# A search through crystals of space group R-3m for a wanted value of density

Calculations with PET-MAD-S 1.6 in UPET 0.3.1, one candidate at a time, are used to find which of 12 crystals of space group R-3m has a density of 11.51 g/cm³, within 0.30 g/cm³.

The following table gives the known mean atomic mass of each candidate.

| candidate | mean atomic mass (u) |
|---|---|
| ZnGeN2 | 42 |
| Cs2Rb2PI | 99 |
| NaInF4 | 36 |
| CuAg | 86 |
| GaIr | 131 |
| AlW | 105 |
| LiIn2Ag2 | 90 |
| Al2CS | 25 |
| Cu2PF | 44 |
| CaGa2P2 | 48 |
| B | 11 |
| ZrTiSe4 | 76 |

For crystals of space group R-3m, earlier results suggest that the density tends to be higher when the mean atomic mass is higher. We let this guide the search.

We start with CuAg. The calculation gives 9.78 g/cm³. Too low. We therefore choose Cs2Rb2PI, whose mean atomic mass is higher (99 u), and find 3.03 g/cm³. The result for Cs2Rb2PI moved away from the target, against the rule of thumb. So the mean atomic mass is not all that counts, and we continue. We are below the target, so we move to GaIr, with a higher mean atomic mass of 131 u. Its result is 15.24 g/cm³. This is too high, so we turn to a crystal with a lower mean atomic mass: AlW, with 105 u. It gives 11.48 g/cm³. This is the crystal we were looking for, so the search ends after four runs.